Goal: find the biaxial strain in the (001) plane that brings the volume per atom of Rh (fcc) to 14.30 Å³, give or take 0.01 Å³. Method: SevenNet-0, code: SevenNet. Calculations can be done at -0.75, 0, +0.75 and +1.5 %, and at no other setting.

We start at 0 % and get 14.26 Å³.

The value so far is too low. Since stretching a crystal usually gives it more volume, the next setting to try is +0.75 %, which gives 14.30 Å³. The result lies within the tolerance, and we stop the search at this point.